The lattice parameter b of ZrHf2TeS5 (single layer) as a function of share of S replaced by Se

At which share of S replaced by Se does ZrHf2TeS5 (single layer) reach a lattice parameter b of 19.338 Å, within 0.040 Å? We answer this with PBE calculations in VASP. Only the settings 0, 40, 60, 80 and 100 % are available for runs.

First, at 40 %: 19.457 Å. That is too high, and one run does not show which way to go, so a second run follows at 60 %. It gives 19.546 Å. A straight line through the last two runs reaches the target at about 13 %. The nearest available setting is 0 %, which gives 19.241 Å. Neither 0 % nor 40 %, which are neighbours among the available settings, gives a result within the tolerance, although 19.338 Å lies between the two. Of these, 0 % is closer, with 19.241 Å. A linear estimate places the target near 18 %.